# Biaxial strain in its plane required for a target band gap in WMoTe4 (single layer)

At which biaxial strain in its plane does the band gap of WMoTe4 (single layer) come to 1.179 eV, within 0.010 eV? Calculations with r2SCAN in the unnamed code are used to answer this. Only the following settings can be computed: -1.6, -0.8, 0, +0.8 and +1.6 %.

The first run, at 0 %, gives 1.114 eV.

This is below the target, and one run does not show which direction raises it, so a second run is made at +1.6 %. It gives 0.984 eV.

A straight line through the last two runs reaches the target at about -0.80 %. The nearest available setting is -0.8 %, which gives 1.185 eV.

The value falls inside the tolerance, which ends the search.

The table lists the runs above in the sequence in which they were made.

| strain (%) | band gap (eV) |
|---|---|
| 0 | 1.114 |
| 1.6 | 0.984 |
| -0.8 | 1.185 |